For PtSi (Pnma), the aim is to find the pressure at which the mean nearest-neighbour distance comes to 2.4410 Å within 0.0010 Å. Calculations with PBE, carried out in SIESTA 5.4.2, settle the matter. The calculations, however, can be carried out only at the settings 0, 4, 8 and 12 GPa, and the answer must therefore be sought among these values.

A first calculation at 0 GPa yields 2.4554 Å.

It is known that pressure usually brings the atoms closer together. With the current value too high, this fixes the side on which the search must continue, and the run with 8 GPa returned 2.4416 Å. This meets the target 2.4410 Å within the tolerance, which concludes the search after two runs.